**Finding a crystal with a set band gap among crystals that contain sulfur**

This section searches 8 crystals that contain sulfur for a band gap of 1.65 eV, within 0.08 eV. Each candidate is calculated in turn with r2SCAN+D3(BJ) in GPAW. The crystal structures had been relaxed with PBEsol before these calculations. Each candidate appears below with its known mean atomic mass.

| candidate | structure | mean atomic mass (u) |
|---|---|---|
| Zn3Cd3Se5S | P3m1 | 80 |
| Li2ZnSnS4 | I-42m | 41 |
| MgZnHgS3 | P3m1 | 64 |
| Cd3HgTe2SeS | P3m1 | 113 |
| Ca4SO3 | Pm-3m | 30 |
| AlCuS2 | I-42d | 39 |
| Zn4Se3S | P-4m2 | 66 |
| SnS2 | rutile | 61 |

Within crystals that contain sulfur, the band gap is mostly smaller where the mean atomic mass is higher. This rule from earlier results directs the search.

Candidate 1 is Ca4SO3, with a band gap of 3.37 eV. The value is above the target. The next candidate should have a higher mean atomic mass. Zn4Se3S has 66 u, and it gives 2.08 eV. The straight line through the last two results points to a mean atomic mass of about 78 u. The next candidate is Zn3Cd3Se5S, at 80 u. Its value is 1.36 eV. The mean atomic mass of the wanted crystal is expected between 66 u and 80 u. This follows from the results so far and the rule used in the search. No untried candidate falls between these values. The search closes after three runs. The nearest result is that of Zn3Cd3Se5S, at 1.36 eV.